### Results of the ionisation energy search over films that contain indium

Here is the search for an ionisation energy of 4.898 eV, within 0.050 eV, among 13 films that contain indium. Each candidate was calculated in turn with PBE in GPAW. From calculations done before, the mean nearest-neighbour distance of each candidate is as follows:

```
candidate	crystal structure	film	mean nearest-neighbour distance (Å)
InP(10-10)	wurtzite	14.5 Å	2.5430
AlInP2(11-20)	R3m	4.0 Å	2.3669
Al2InP3(11-20)	P3m1	4.0 Å	2.3458
In2TeC(11-20)	R3m	6.0 Å	2.3539
Ga2InBiAs2(11-20)	P3m1	4.3 Å	2.5473
In3SbAsP(010)	Cm	6.6 Å	2.6362
ScInS3(010)	Cm	5.7 Å	2.4402
In2BAs3(11-20)	P3m1	4.1 Å	2.3211
GaInBiAs(11-20)	R3m	6.7 Å	2.6084
In2SbP(11-20)	R3m	8.9 Å	2.6345
AlIn5N6(10-10)	P31m	10.5 Å	2.0402
Cs2ScInF6(110)	Fm-3m	10.0 Å	2.2865
Al2In2BP5(010)	Cm	7.7 Å	2.2353
```

For films that contain indium, previous results suggest that the mean nearest-neighbour distance and the ionisation energy mostly move in opposite directions. Candidates with a larger mean nearest-neighbour distance should therefore have a lower ionisation energy, and I chose on that basis.

1. I started with ScInS3(010), which gave 5.847 eV.
2. That is too high, so the next candidate needed a larger mean nearest-neighbour distance: In3SbAsP(010), with 2.6362 Å. It gave 4.890 eV.

That matches the target of 4.898 eV, so the search among the crystals ended here after two runs.